To find a crystal among 10 crystals that contain silicon whose maximum zone-centre phonon frequency without LO shift equals 436 cm⁻¹ within 30 cm⁻¹, we calculated the maximum zone-centre phonon frequency without LO shift candidate by candidate using PBEsol in the unnamed plane-wave code. Each candidate's mean atomic mass was known beforehand and is given in the table below.

| candidate | mean atomic mass (u) |
|---|---|
| Ba6SiGeO2 (P4/mmm) | 95.67 |
| HfTaSi (Ima2) | 129.17 |
| La2Ag2Si3O10 (I4/mmm) | 43.40 |
| Si3CO8 (P3m1) | 18.69 |
| TaRu3Si2 (P4/mmm) | 90.05 |
| CoRuSi4 (P4/mmm) | 45.39 |
| SiGe6O8 (F-43m) | 39.46 |
| HfTaSi (P4/nmm) | 129.17 |
| La2Si2O7 (P2_1/m) | 40.54 |
| WMoSiGe (P3m1) | 95.13 |

For crystals that contain silicon, a higher mean atomic mass has mostly been found alongside a lower maximum zone-centre phonon frequency without LO shift in earlier results, which informed the order in which candidates were examined.

We began with Ba6SiGeO2, for which the calculation yields 315 cm⁻¹.

As the value lies below the target, the search continued with WMoSiGe, which has a lower mean atomic mass of 95.13 u and gives 432 cm⁻¹.

With agreement within the tolerance, this crystal is the one sought, found after two runs.